### Matching a wanted Young's modulus with one of the crystals that contain molybdenum

We look for a Young's modulus of 358.63 GPa, within 10.00 GPa, among 14 crystals that contain molybdenum, calculating one candidate at a time with PBEsol in the unnamed plane-wave code.

We start from the formation energy values of the candidates, which come from earlier calculations:

```json
[
  {"candidate": "NbRuMoC (P-6m2)", "formation energy (eV/atom)": -0.197},
  {"candidate": "TaMo2SiC4 (P3m1)", "formation energy (eV/atom)": 0.230},
  {"candidate": "V3Mo5 (Im-3m)", "formation energy (eV/atom)": -0.117},
  {"candidate": "V3MoC2 (P-3m1)", "formation energy (eV/atom)": -0.457},
  {"candidate": "Mo3Si (Pm-3n)", "formation energy (eV/atom)": -0.377},
  {"candidate": "TiMo2CN2 (P-6m2)", "formation energy (eV/atom)": -0.907},
  {"candidate": "TiAl5AgMo (P4/mmm)", "formation energy (eV/atom)": -0.241},
  {"candidate": "WMoSi3Ge (Amm2)", "formation energy (eV/atom)": -0.410},
  {"candidate": "Rh2WMo (P4/mmm)", "formation energy (eV/atom)": -0.199},
  {"candidate": "TiMoN2 (Pnnm)", "formation energy (eV/atom)": -1.174},
  {"candidate": "TiTa8NbMo2 (P-1)", "formation energy (eV/atom)": -0.048},
  {"candidate": "TiMo2 (CdI2 type)", "formation energy (eV/atom)": -0.135},
  {"candidate": "W2MoSi6 (C2/m)", "formation energy (eV/atom)": -0.502},
  {"candidate": "TaMo2CN2 (P3m1)", "formation energy (eV/atom)": -0.641}
]
```

We can use a trend from earlier results: in crystals that contain molybdenum, a higher formation energy usually comes with a lower Young's modulus. We start with TiMo2. Its Young's modulus comes out as 195.60 GPa. The result is below the target, so we move to a lower formation energy. The crystal W2MoSi6, at -0.502 eV/atom, gives 457.86 GPa. A straight line through the last two results puts the target at a formation energy of about -0.363 eV/atom. Of the crystals left, Mo3Si (-0.377 eV/atom) comes nearest, and it gives 356.85 GPa. That matches 358.63 GPa closely enough, and we have found our crystal.